You wanted to know what biaxial strain in the (10-10) plane brings the density of Ta2NbN3 (P-6) to 12.12 g/cm³, give or take 0.03 g/cm³. I ran PET-MAD-S 1.6 calculations in UPET to find out. I should mention that I'm limited to -2, -1, 0, +1 and +2 %, and runs at any other setting aren't possible.

At 0 %, the starting point, the result was 11.96 g/cm³. Because stretching a crystal usually lowers its density, a value that is too low tells you which side of the range to search. I therefore went to −1 % and got 12.13 g/cm³. That falls within the tolerance, so no further runs were needed.